The share of Al replaced by Sc needed for a target Debye temperature in AlN (zinc blende)

Goal: find the share of Al replaced by Sc that brings the Debye temperature of AlN (zinc blende) to 739.64 K, give or take 20.00 K. Method: optB86b-vdW, code: VASP. Only 0, 25, 50, 75 and 100 % are available as settings for a run.

The first run, at 0 %, gives 925.88 K. The first run sat at one end of the available range and came out too high, so only settings on one side remain. The next run uses 50 % and gives 604.52 K.

The linear estimate from the two latest results is about 29 %. At 25 %, the nearest available setting, the result is 732.43 K. The result lies within the tolerance, and we stop the search at this point.